Which of 11 point defects in crystals that contain indium has a maximum gap near the Fermi level of 0.376 eV within 0.030 eV? Candidates calculated in turn with LDA using the unnamed plane-wave code.

Candidates with their distance to the site's neighbours, as calculated before:

```
candidate     crystal structure                                                              defect  mean distance to neighbours (Å)
Al2GaInTeSe3                  –                                   Pb-doped, sheet, cell of 32 atoms                            2.782
InPS4                       I-4                                          Si-doped, cell of 48 atoms                            2.112
Sc3In2N5                   R-3m                                          Al-doped, cell of 30 atoms                            2.133
Sc2InN3                   P-3m1  Pb-doped, +3% biaxial strain in the (0001) plane, cell of 24 atoms                            2.400
In4SeS5                      C2                                          Ge-doped, cell of 40 atoms                            2.544
In2O3                      Pbcn                                           F-doped, cell of 40 atoms                            2.316
AlGaInAs3                    Cm                                          Mg-doped, cell of 36 atoms                            2.535
InGaZnO4                    R3m                                          Ge-doped, cell of 28 atoms                            1.864
InAs                zinc blende                                          Se-doped, cell of 32 atoms                            2.645
YSc2In2N5                  Imm2                                           O-doped, cell of 30 atoms                            2.321
Sc3InN4                    Cmmm                                           O-doped, cell of 32 atoms                            2.283
```

Previous results for point defects in crystals that contain indium: larger distance to the site's neighbours, mostly smaller maximum gap near the Fermi level. Used to order the candidates.

The first candidate, F-doped In2O3, gives 0.896 eV. Above target, so larger distance to the site's neighbours next: Mg-doped AlGaInAs3, distance to the site's neighbours 2.535 Å, gives 0.539 eV. Linear estimate puts the distance to the site's neighbours at about 2.635 Å, so Se-doped InAs (2.645 Å) is next. It gives 0.355 eV. This crystal fits. No further candidates checked.